Finding the pressure at which Al2GaInO6 (R3) reaches a chosen mean nearest-neighbour distance

The aim here is a mean nearest-neighbour distance of 1.927 Å for Al2GaInO6 (R3), accurate to 0.001 Å, and the setting to vary is the pressure. All runs use PBE in Quantum ESPRESSO. We should keep in mind that runs can only be made at the following settings: 0, 2, 4 and 6 GPa.

The first run, at 0 GPa, gives 1.939 Å.

The value so far is too high. Since pressure usually brings the atoms closer together, the next setting should lie on the side this indicates, and so we take 4 GPa, which gives 1.927 Å.

The result is close enough to the target of 1.927 Å, and no further runs are needed.